The task is to find a strain along [110] under uniaxial stress for HfGeO4 (I4_1/a). At that strain along [110] under uniaxial stress, the minimum direct gap should be 4.999 eV, within 0.010 eV. Calculations with r2SCAN in the unnamed plane-wave code answer this. The settings at which a calculation may be performed are restricted to 0, +0.75, +1.5 and +2.25 %.

A first calculation at +0.75 % gives 5.088 eV. The value is too high. With one run, the direction is open. A second run at 0 % yields 5.141 eV. Draw a straight line through the last two results. It meets the target near +2.01 %. The closest setting is +2.25 %, which gives 4.976 eV. The target lies between the results at +0.75 % and +2.25 %. So the next run is at +1.5 %, between them. It gives 5.032 eV. Result: no setting fits. The neighbours +1.5 % and +2.25 % straddle the target of 4.999 eV. Both miss it by more than the tolerance. The closer value is 4.976 eV, for +2.25 %. A straight line between the two results reaches the target at about +1.94 %.